### Picking a crystal from crystals that contain zirconium by its bulk modulus

I looked for a crystal among 14 crystals that contain zirconium with a bulk modulus of 132.09 GPa, give or take 5.00 GPa. Each candidate was calculated in turn with MACE-MPA-0+D3(BJ) in MACE.

From earlier calculations I have the formation energy for every candidate:

```
candidate	formation energy (eV/atom)
BaZr2PbO6 (Pmm2)	-3.050
ZrHfSeS3 (P3m1)	-1.597
ZrHfBr6Cl2 (P1)	-1.805
Mg2ZrHfTi2O10 (Cm)	-3.298
PbZrO3 (cubic perovskite)	-2.592
SrCaZr2O6 (Cmmm)	-3.440
ZrHf2TiS8 (C2/m)	-1.599
Zr3HfS8 (C2/c)	-1.531
Zr2Hf3Se10 (P-3m1)	-1.368
ZrTiZn2O6 (C2/m)	-2.579
ZrPtS4 (P-3m1)	-1.022
ZrSiN2O (Cc)	-1.798
Zr2Hf3Se7S3 (P3m1)	-1.458
Ce3ZrO8 (P4/mmm)	-3.627
```

Earlier results for crystals that contain zirconium show that those with a higher formation energy mostly have a lower bulk modulus. I used this to guide the choice. For ZrSiN2O, the first one I calculated, the bulk modulus is 119.07 GPa. Since the result is below the target, I picked ZrHfBr6Cl2, with a lower formation energy of −1.805 eV/atom. Its result is 12.23 GPa. The result for ZrHfBr6Cl2 moved away from the target, against the rule of thumb, so formation energy is not all that counts. I continued the search. To bring the value up I chose SrCaZr2O6, with a lower formation energy (−3.440 eV/atom). It gives 154.35 GPa. Drawing a straight line through the last two results points to a formation energy near −3.184 eV/atom. I ran Mg2ZrHfTi2O10, with −3.298 eV/atom, and got 146.21 GPa. Above the target, so I went to a higher formation energy. PbZrO3 (−2.592 eV/atom) gives 166.54 GPa. PbZrO3 broke the rule of thumb, moving away from the target, so formation energy is only a rough guide. The search continued. Since the result is above the target, I picked ZrTiZn2O6, with a higher formation energy of −2.579 eV/atom. Its result is 134.23 GPa. This crystal is the match, and the search is finished after six runs.